# Setting the mean nearest-neighbour distance of SrHfTi2O6 (P4/mmm) by varying the pressure

For SrHfTi2O6 (P4/mmm), the mean nearest-neighbour distance depends on the pressure. The aim is a mean nearest-neighbour distance of 2.047 Å, within 0.001 Å. We calculate it with PBEsol in Quantum ESPRESSO. Runs are possible at 0, 2, 4 and 6 GPa, and at no other setting.

The search starts at 0 GPa, which gives 2.053 Å.

The current value is too high. We recall that pressure usually brings the atoms closer together. This points to 2 GPa as the next setting, and the calculation gives 2.047 Å. This is within the tolerance. No further run is needed.